The aim is to find the strain along [0001] under uniaxial stress at which GaAlAs2 (R3m) has a volume per atom of 22.712 Å³, to within 0.020 Å³. I use r2SCAN in VASP. I can run calculations only at the following settings: -1.5, -0.75, 0, +0.75 and +1.5 %.

My first run is at 0 %. It gives 22.821 Å³. My current result is too high, and stretching a crystal usually gives it more volume. I therefore chose -0.75 % and obtained 22.715 Å³. The value is close enough to 22.712 Å³, so I end the search after two runs.